The question here is at which biaxial strain in the (001) plane the density of SnPb5Se2S4 (P1) reaches 7.49 g/cm³, within 0.01 g/cm³. We answer it with PBEsol calculations in the unnamed plane-wave code. The list of possible settings is short: -0.5, 0, +0.5 and +1 %. Nothing outside that list can be run.

Starting at 0 %, we get 7.61 g/cm³. Here the physics tells us where to go: stretching a crystal usually lowers its density. Our value is too high, so we step to +0.5 % and get 7.53 g/cm³. Closer, but not there yet. Going further, to +1 %, gives 7.47 g/cm³. The target lies between the results for +0.5 % and +1 %, which are neighbouring settings, but neither result is within the tolerance. The closest is +1 %, with 7.47 g/cm³. A straight line between the two results reaches 7.49 g/cm³ at about +0.83 %.

The table below lists every run from this section, in the order we ran them.

| strain (%) | density (g/cm³) |
|---|---|
| 0 | 7.61 |
| 0.5 | 7.53 |
| 1 | 7.47 |